Reaching a wanted volume per atom in VCo (CsCl type) by adjusting the share of V replaced by Hf

Using PET-OMat-S in UPET 0.3.1, we search for the share of V replaced by Hf at which the volume per atom of VCo (CsCl type) equals 13.5 Å³ to within 0.2 Å³. We should keep in mind that runs are possible only at 0, 25, 50, 75 and 100 %.

The search opens with a run at 0 %, which gives 12.2 Å³.

The first run was made at one end of the range of settings, and its value came out too low. Only settings on one side of it are left to try, so we turn next to 50 %, which gives 14.1 Å³.

A straight line through the last two runs reaches the target at about 34 %. The nearest available setting is 25 %, which gives 13.1 Å³.

No available setting meets the target of 13.5 Å³. It lies between the results for 25 % and 50 %, which are neighbours, but both miss the tolerance. Of these, 25 % comes closest with 13.1 Å³, and linear interpolation places the target at about 35 %.

All of the runs described above appear in the table below, which keeps them in the order in which they were made.

```
share replaced (%)  volume per atom (Å³)
0                                   12.2
50                                  14.1
25                                  13.1
```